Finding the pressure that gives ZnCd3S4 (P-43m) a chosen volume per atom

Using PET-MAD-S 1.6 in UPET 0.3.1, we look for the pressure that brings the volume per atom of ZnCd3S4 (P-43m) to 22.754 Å³, within 0.090 Å³. You may choose only among 0, 1.5, 3, 4.5 and 6 GPa, since no other settings can be run.

The search begins with a run at 1.5 GPa, which gives 23.231 Å³. We know that pressure lowers the volume per atom. With the current value too high, this points to 3 GPa as the next setting, which gives 22.759 Å³. That is close enough to 22.754 Å³, and no further runs are needed.